## A search by density among crystals of space group Amm2

Calculations with optB88-vdW in SIESTA, one candidate at a time, should find which of 13 crystals of space group Amm2 has a density of 9.71 g/cm³ within 0.30 g/cm³.

The table below lists the mean atomic mass of each candidate, which is already known:

```
candidate     mean atomic mass (u)
Zr3Cu2Au2Pb2                 134.3
Ga4AsP3                       55.8
Ga4As3P                       66.8
Zr3TiS8                       48.2
Zr3HfSi8                      56.4
GeSnO3                        47.9
Ni2Pd4Ge3                     84.6
Tl2ICl                       142.8
Al4As3P                       45.5
La2Hg3Pt3                    183.1
KNbO3                         36.0
K4Sb2O5                       43.6
Mg2Zn2SeS3                    44.3
```

The choice follows a trend from earlier results for crystals of space group Amm2: those with a higher mean atomic mass mostly have a higher density.

The first candidate, Mg2Zn2SeS3, gives 3.21 g/cm³. The value falls short, so the search moves to a higher mean atomic mass. Zr3Cu2Au2Pb2, at 134.3 u, returns 11.18 g/cm³. This is too high, so the next candidate has a lower mean atomic mass: Ni2Pd4Ge3, with 84.6 u. It gives 9.65 g/cm³. So the search ends here, with the crystal it looks for.